**Finding the share of Zr replaced by Hf at which ZrO2 (P2_1/c) reaches a target mean nearest-neighbour distance**

The aim of this numerical experiment is to find the share of Zr replaced by Hf at which the mean nearest-neighbour distance of ZrO2 (P2_1/c) reaches 2.0668 Å, within 0.0008 Å, using PBEsol calculations in VASP. Runs are available at 0, 25, 50, 75 and 100 % and at no other setting.

A first calculation at 100 % gives a value of 2.0653 Å.

The extreme setting used in the first run produced a value that was too low, which leaves only one side of the range open. The run with 50 % follows and gives 2.0742 Å.

With the target between the outcomes at 50 % and 100 %, the search moves to 75 %, a setting between the two, where the result is 2.0694 Å.

Between the neighbouring settings 75 % and 100 % the result passes the target of 2.0668 Å, but neither lies within the tolerance, so no setting is found. The nearest is 100 %, which gives 2.0653 Å. A linear interpolation between the two results reaches the target at roughly 91 %.